# Adjusting biaxial strain in the (0001) plane to set the volume per atom of YAlN2 (P3m1)

The question was at which biaxial strain in the (0001) plane the volume per atom of YAlN2 (P3m1) reached 14.074 Å³, within 0.020 Å³. It was answered with PBEsol calculations in SIESTA. Runs were available for -2, -1, 0, +1 and +2 %, and only for these.

The run at 0 % came first and yielded 14.209 Å³. It is known that stretching a crystal usually gives it more volume. With the value too high, -2 % was chosen next and gave 13.938 Å³.

The straight line through the last two points crossed the target at about -1.0 %. At -1 %, the nearest setting, the result was 14.079 Å³. Since this met the target within the tolerance, the search was complete after three runs.